**Finding a crystal with a chosen Debye temperature among crystals of space group Pmm2**

This section searches 10 crystals of space group Pmm2 for a Debye temperature of 362.3 K within 10.0 K. Each candidate is calculated in turn with LDA in CP2K. The following table shows the volume per atom of each candidate, taken from earlier calculations.

| candidate | volume per atom (Å³) |
|---|---|
| Cd4TeSe3 | 28.95 |
| Hg4TeSe3 | 29.51 |
| CdHgTeS | 28.90 |
| Si4Ge6SnPb | 22.77 |
| AlGaIn2Sb4 | 30.79 |
| CdHgSeS | 26.16 |
| Zn4TeSe3 | 23.13 |
| ZnCdTeSe | 27.35 |
| SiGe | 20.61 |
| Si7Ge | 19.82 |

For crystals of space group Pmm2, earlier results link a larger volume per atom to a mostly lower Debye temperature, and the search relies on this link.

1. The search starts at Si7Ge, whose Debye temperature is 584.7 K.
2. We continue with CdHgSeS, whose volume per atom is larger at 26.16 Å³, because the last result is too high. This yields 173.7 K.
3. A straight line through the last two results crosses the target at a volume per atom near 23.25 Å³. We therefore calculate Zn4TeSe3, whose volume per atom of 23.13 Å³ is closest, and get 269.0 K.
4. The last two results, joined by a straight line, point to a volume per atom of about 20.16 Å³. Among the candidates left, SiGe with 20.61 Å³ is nearest, and its result is 467.9 K.
5. Drawing a straight line through the two latest results, we expect the target at a volume per atom of about 21.95 Å³. We take Si4Ge6SnPb, at 22.77 Å³ the closest left, and obtain 357.9 K.

With this value within the tolerance, the search has found its crystal after five runs.